Which of the 12 films that contain gallium reaches an ionisation energy of 4.998 eV, within 0.040 eV? The candidates are calculated in turn with PBEsol, using VASP.

For each candidate, the mean nearest-neighbour distance has already been calculated. These values are collected in the following table.

```
candidate           crystal structure    film  mean nearest-neighbour distance (Å)
AlGaInAs3(010)                   Imm2  10.3 Å                                 2.48
Ga2In3Sb5(100)                     C2  20.1 Å                                 2.74
GaCu2BS4(100)                     I-4   5.1 Å                                 2.00
Sc3Ga2N5(001)                    C2/m  19.7 Å                                 2.07
AlGaAsN(11-20)                    R3m   7.1 Å                                 2.01
Al2GaIn3As3P3(010)                 Cm  18.4 Å                                 2.42
Al4GaSb5(100)                    Imm2   4.4 Å                                 2.62
GaP(110)                  zinc blende   9.6 Å                                 2.33
Ga2InSb3(100)                   I-4m2   8.9 Å                                 2.68
AlGa2InSb4(11-20)                P3m1  11.0 Å                                 2.66
Al2GaInSb4(010)                    Cm  11.0 Å                                 2.67
AlGaS3(100)                      C2/m   7.6 Å                                 2.28
```

Earlier results for films that contain gallium show that those with a larger mean nearest-neighbour distance mostly have a lower ionisation energy. This guides the choice of the next candidate.

1. The calculation for Al2GaIn3As3P3(010), the first candidate, yields 5.196 eV.
2. Too high. We move to a larger mean nearest-neighbour distance and take AlGaInAs3(010), whose mean nearest-neighbour distance is 2.48 Å. The result is 4.980 eV.

This agrees with the target of 4.998 eV within the tolerance, which identifies the crystal sought after two runs.